We are looking among 11 crystals that contain selenium for one with an effective electron mass of 1.14 mₑ, give or take 0.02 mₑ. Candidates are calculated one by one with vdW-DF-cx in SIESTA 5.4.2. The band gap for each candidate is already known from earlier calculations:

```
candidate	structure	band gap (eV)
Zn4TeSe3	P-43m	1.104
GaInSe2	P6_3mc	0.344
MgZn3Se4	P3m1	1.507
Ge4TeSe3	Pm	0.455
Sc2GaInSe6	R3	1.058
H2SeO3	P1	3.767
Cd4TeSe3	Cm	0.466
Mo2SeS3	P3m1	0.742
Ga6In2Te3Se5	P3m1	0.301
Zn6Se5S	P3m1	1.413
AlAgSeS	I2_12_12_1	1.621
```

Among crystals that contain selenium, those with a larger band gap mostly have a larger effective electron mass as well, judging by earlier results. That shapes which candidate we try.

Starting with Zn6Se5S, we get an effective electron mass of 0.11 mₑ.

Too low. Next is H2SeO3, whose band gap is larger at 3.767 eV, and it gives 1.13 mₑ.

So this is the one, and the search ends here.